A crystal with the wanted band gap among crystals that contain aluminium

Using PBEsol+D3 in GPAW 26.7.0, we calculate the band gap of 14 crystals that contain aluminium one by one until one reaches 0.761 eV within 0.080 eV. All calculations use structures relaxed with PBEsol. The candidates and their known mean atomic masses are listed below.

| candidate | structure | mean atomic mass (u) |
|---|---|---|
| AlGaHgSe4 | I-4 | 87.60 |
| AlN | wurtzite | 20.49 |
| Al3BAs4 | Amm2 | 48.93 |
| AlGaIn2O6 | R3 | 42.23 |
| Al2Ga4As3P3 | P1 | 54.21 |
| Al2SbAs | R3m | 62.66 |
| AlGa5P5N | Cm | 45.37 |
| AlIn5N6 | Cm | 57.09 |
| Al2SbAs | P-4m2 | 62.66 |
| AlGaInAs3 | Imm2 | 72.72 |
| AlIn3N4 | Pm-3m | 53.43 |
| Al2GaInO6 | Pm | 33.45 |
| Al2In2Sb3As | Amm2 | 90.48 |
| AlB3As4 | P-43m | 44.89 |

Among crystals that contain aluminium, a higher mean atomic mass has mostly gone with a smaller band gap in earlier results, and the choice follows this.

Run 1, Al2SbAs (P-4m2): 0.655 eV. Too low. We move to a lower mean atomic mass and take AlIn5N6 (57.09 u), which gives 0.150 eV. AlIn5N6 breaks the rule of thumb, moving the result away from the target. So mean atomic mass is not all that counts, and the search goes on. Since the value is too low, we pick AlB3As4, whose mean atomic mass is lower at 44.89 u. The result is 0.786 eV. With the target, 0.761 eV, met, this is the crystal sought. The search ends after three runs.